We now use UPET 0.3.1 and PET-OMat-S+D3(BJ) to find out at what pressure the density of Ga2SeS (R3m) comes to 4.907 g/cm³, allowing a tolerance of 0.030 g/cm³. Only the following settings are available for the runs: 0, 1.5, 3, 4.5 and 6 GPa.

A first run at 0 GPa returns 4.542 g/cm³. With the value currently too low, we can use the fact that pressure raises the density. This points us to 3 GPa, which gives 4.892 g/cm³. That meets the target: at 3 GPa the value is 4.892 g/cm³.